# The band gap of crystals of space group Pmn2_1 that contain oxygen and the search for a match

Among 11 crystals of space group Pmn2_1 that contain oxygen, we look for one with a band gap of 0.96 eV, within 0.10 eV. The band gap is calculated for one candidate at a time with PBEsol in Quantum ESPRESSO 7.5. These calculations start from structures that had already been relaxed, using PBE rather than the method applied here. The mean atomic mass needs no new calculation, since it is known for every candidate. Here it is.

\begin{tabular}{lr}
\hline
candidate & mean atomic mass (u) \\
\hline
NbWO4 & 57 \\
TiTaO4 & 49 \\
Li3PO4 & 14 \\
TiWO5 & 45 \\
CdSO4 & 35 \\
Ca2Zr2SO5 & 37 \\
HfWO5 & 63 \\
ZrTiO4 & 34 \\
TaWO4 & 71 \\
GeSnO4 & 43 \\
MgZnO2 & 30 \\
\hline
\end{tabular}

Among crystals of space group Pmn2_1 that contain oxygen, a higher mean atomic mass has mostly gone together with a smaller band gap in earlier results, and the search makes use of this.

1. The calculation for ZrTiO4, the first candidate, gives 2.13 eV.
2. The result is above the target. Turning to a crystal with a higher mean atomic mass, we pick TiWO5 (45 u) and get 0.97 eV.

With this, the target of 0.96 eV is met within the tolerance, and the search among the crystals is over.